Goal: a volume per atom of 24.37 Å³ (tolerance 0.07 Å³) for Sn (bcc), by adjusting the pressure. Method: mBEEF in VASP 6.6.1. In this setup, runs are possible only at 0, 1.5, 3 and 4.5 GPa.

I started at 0 GPa and obtained 25.83 Å³. The value so far is too high. Since pressure lowers the volume per atom, I moved to 3 GPa, which gave 24.75 Å³. The linear estimate from the two latest runs is 4.1 GPa. Taking the nearest setting, 4.5 GPa, I obtained 24.39 Å³. The result lies within the tolerance of the target, so no further runs are needed.